PBEsol calculations in VASP, one candidate at a time, seek a volume per atom of 21.18 Å³ (within 0.60 Å³) among 13 crystals that contain hydrogen.

The mean atomic mass of each candidate is already known:

| candidate | mean atomic mass (u) |
|---|---|
| HF (rock salt) | 10.0 |
| Li3TeH (Pm-3m) | 29.9 |
| CsH (zinc blende) | 67.0 |
| MgH8C2S2N2O4 (P2_1/c) | 11.2 |
| K2AuH3 (Cm) | 46.4 |
| ScHO2 (P6_3/mmc) | 19.5 |
| CaSiH6 (P4/mmm) | 9.3 |
| LaAlH6 (R-3m) | 21.5 |
| LiHfH5 (P4mm) | 27.2 |
| HBr (Cmc2_1) | 40.5 |
| Mg2H2O3 (P-3m1) | 14.1 |
| Mn3SnH (Pm-3m) | 56.9 |
| MgBH5 (P4/mmm) | 5.7 |

In earlier results for crystals that contain hydrogen, the volume per atom is mostly larger where the mean atomic mass is higher. Candidates are chosen accordingly.

The first candidate is ScHO2, with a volume per atom of 9.95 Å³. This is too low, so a crystal with a higher mean atomic mass comes next: HBr, with 40.5 u. It gives 21.22 Å³. This crystal meets the target 21.18 Å³ within the tolerance and ends the search after two runs.